Calculations with PBE in GPAW are used to find the biaxial strain in its plane at which the band gap of ZrS2 (single layer) comes to 1.407 eV, to within 0.020 eV. Calculations are available only at -2, -1, 0, +1 and +2 %.

The first run, at 0 %, gives 1.190 eV.

This is below the target. As a single run does not show which direction to take, a second run is made at -2 %. It gives 0.946 eV.

A straight line through the two most recent results suggests the target near +1.8 %. The closest available setting is at +2 %, and there the value is 1.402 eV.

With this result inside the tolerance, the search is complete after three runs.

The runs described above are listed below in the order in which they were carried out.

| strain (%) | band gap (eV) |
|---|---|
| 0 | 1.190 |
| -2 | 0.946 |
| 2 | 1.402 |